Among 9 films with (110) faces, we looked for an electron affinity of 0.740 eV, within 0.100 eV. The electron affinity was computed with HSE06@PBE in GPAW 26.7.0 for one candidate at a time. The crystal structures had been relaxed beforehand with PBEsol.

Earlier calculations provide the band gap for all candidates. The table lists them.

```
candidate       crystal structure                    film  band gap (eV)
Si4AsN3O2(110)                  –  9 Å, As at the surface            1.5
Si(110)                      C2/m         6.5 Å, H-capped            2.8
Na2Te(110)           antifluorite                  10.2 Å            2.9
GeSe2(110)                  I-42d                   8.2 Å            2.4
CdO(110)                        –  9 Å, Cd at the surface            1.4
BeO(110)                 P4_2/mnm                  14.7 Å            7.2
BN(110)               zinc blende                  19.1 Å            4.0
KF(110)                 rock salt                   5.6 Å            6.4
Na4H3F(110)                P4/mmm                  11.8 Å            4.3
```

For films with (110) faces, earlier results show that the electron affinity is mostly smaller where the band gap is larger. The search made use of this.

1. Si(110) was calculated first. It gives 2.795 eV.
2. The value is too high. The next candidate, Na4H3F(110), has a larger band gap of 4.3 eV and gives 0.758 eV.

The result lies within the tolerance. This crystal is the one sought for a target of 0.740 eV, found after two runs.